**Biaxial strain in the (001) plane needed for a given density in GaCdCu (Pmmm)**

This entry records a search for the biaxial strain in the (001) plane at which GaCdCu (Pmmm) attains a density of 7.699 g/cm³ to within 0.020 g/cm³, using PBEsol in VASP 6.6.1. For this question the available runs cover -2.25, -1.5, -0.75 and 0 % only.

At 0 %, the starting point, the calculation yields 7.653 g/cm³.

Given that stretching a crystal usually lowers its density, a result that is too low calls for a move toward −0.75 %. The run there gives 7.737 g/cm³.

Although −0.75 % and 0 % are adjacent settings whose results enclose the target of 7.699 g/cm³, neither falls within the tolerance, so the search finds no match. Of the two, −0.75 % comes closest at 7.737 g/cm³. A linear interpolation between them suggests the target would be reached near −0.41 %.